Picking a crystal from the films that contain copper by its surface energy

Using PET-MAD-S 1.6+D3(BJ) in UPET 0.3.1, I compute the surface energy of one candidate after another among 11 films that contain copper until one is at 0.286 J/m² to within 0.030 J/m². Here is the mean nearest-neighbour distance of each candidate, as known from earlier work:

```
candidate,crystal structure,film,mean nearest-neighbour distance (Å)
Cu2SiS3(100),Cmc2_1,16.2 Å,2.1575
InCuSe2(110),I-42d,6.2 Å,2.4066
GaCu2BSe4(100),I-4,10.8 Å,2.1611
AlCuS2(110),I-42d,9.4 Å,2.2205
InCuO2(10-10),R-3m,5.8 Å,1.8609
CuI(110),zinc blende,4.2 Å,2.5092
CuAgBrCl(11-20),P3m1,7.9 Å,2.3747
GaCuS2(110),I-42d,5.7 Å,2.2186
AlCuTe2(11-20),P3m1,8.5 Å,2.5649
GaCuSe2(110),I-42d,8.0 Å,2.3573
CuInS2(110),I-42d,3.9 Å,2.3038
```

I go by a trend among films that contain copper: a larger mean nearest-neighbour distance usually comes with a lower surface energy. For CuInS2(110), the first candidate, the result is 0.583 J/m². The result is above the target, so I picked InCuSe2(110), with a larger mean nearest-neighbour distance of 2.4066 Å. Result: 0.553 J/m². Too high. I moved to CuI(110), whose mean nearest-neighbour distance is larger (2.5092 Å), and got 0.284 J/m². Close enough to 0.286 J/m². This is the one.